Using rev-vdW-DF2 in VASP, we search for the share of Se replaced by Te at which the lattice parameter b of ZrHf2Se5S (Cm) equals 3.781 Å, give or take 0.010 Å. Since calculations could be done at 0, 20, 60, 80 and 100 % only, the question must be answered among these values.

Starting at 60 %, we find 3.802 Å.
The result lies above the target, and the direction is not yet known, so we add a run at 80 %. It gives 3.843 Å.
The step was in the wrong direction. Turning back, we try 0 %, which gives 3.727 Å.
Drawing a straight line through the last two results, we expect the target near 37 %. We therefore run at 20 %, the closest available setting, and obtain 3.753 Å.
The results for the adjacent settings 20 % and 60 % straddle 3.781 Å, and neither is close enough. Of the two, 60 % is nearer, giving 3.802 Å. Drawing a straight line between the two results, one would expect to reach the target at about 43 %.